## Searching over the biaxial strain in the (001) plane for a target effective electron mass in TaVO5 (Pmc2_1)

We look for the biaxial strain in the (001) plane that brings the effective electron mass of TaVO5 (Pmc2_1) to 1.46 mₑ, with a tolerance of 0.01 mₑ, using PBEsol calculations in Quantum ESPRESSO. The set of available settings is limited to 0, +1.5, +3 and +4.5 %.

At 0 %, the first calculation gives 1.67 mₑ. At the extreme setting the value is too high. With no setting further out to try, the search has to continue on the opposite side, and +3 % is the next candidate. Its result is 1.47 mₑ. The target of 1.46 mₑ is met within the tolerance, and the search ends here.